Target: an electron affinity of 4.250 eV, tolerance 0.030 eV, among 11 films that contain arsenic. The calculations use PBE in CP2K and treat one candidate at a time. The geometries are those relaxed beforehand with PBEsol. Each candidate already has a calculated band gap. The values are these:

```
candidate          crystal structure                    film  band gap (eV)
In2AsP(11-20)                    R3m                   6.3 Å          0.504
In6AsP5(010)                      Cm                  12.5 Å          1.020
GaInAs2(11-20)                   R3m                   6.2 Å          0.331
In3As2P(110)                       –  13 Å, P at the surface          0.593
AlGa4As5(100)                    I-4                  13.5 Å          0.998
Al2BAs3(11-20)                  P3m1                   9.5 Å          0.555
GaIn4SbAs4(11-20)                R3m                   6.5 Å          0.317
Ga2SbAs(11-20)                   R3m                   8.3 Å          0.772
GaInSbAs(11-20)                  R3m                   8.6 Å          0.898
Al2InAsP2(100)                  Imm2                   8.0 Å          1.340
Al2GaAs3(11-20)                 P3m1                   6.0 Å          0.246
```

Among films that contain arsenic, earlier results show that a larger band gap mostly goes with a smaller electron affinity. This guides the choice.

For In2AsP(11-20), the first candidate, the calculation gives 4.590 eV. Since the value is too high, we choose Ga2SbAs(11-20), whose band gap is larger at 0.772 eV. Its result is 3.916 eV. A straight line through the last two results puts the target at a band gap of about 0.639 eV. Of the remaining candidates, In3As2P(110) comes closest (0.593 eV) and gives 4.381 eV. No candidate is left to try in the range that matters. The rule guiding the search, together with the results so far, puts the band gap of the wanted crystal between 0.593 eV and 0.772 eV. The closest value so far is 4.381 eV, for In3As2P(110). The search ends here.